**Volume per atom of Ir3RuO8 (Immm) as a function of strain along [100] under uniaxial stress**

The task: find the strain along [100] under uniaxial stress at which the volume per atom of Ir3RuO8 (Immm) comes to 10.460 Å³, within 0.006 Å³. The runs use HSE06 in the unnamed code. For this search, the available settings are 0, +1, +2 and +3 %. Values in between cannot be calculated.

The search begins at +1 %, with a result of 10.418 Å³.

Our value is too low. Because stretching a crystal usually gives it more volume, the search moves toward +2 %. That run gives 10.456 Å³.

The result matches 10.460 Å³ within the tolerance. We stop here.